At which strain along [100] under uniaxial stress does the volume per atom of Cu3Ag2PdSn2 (Pm) reach 15.906 Å³, within 0.005 Å³? We answer this with PET-MAD-S 1.6 calculations in UPET. We can only run the calculation at -2.4, -1.6, -0.8 and 0 %. No other settings are available.

We start at 0 %. The result is 15.939 Å³.

With the value too high, and knowing that stretching a crystal usually gives it more volume, we choose −0.8 %. This run gives 15.903 Å³.

That is within the tolerance, so the search stops here.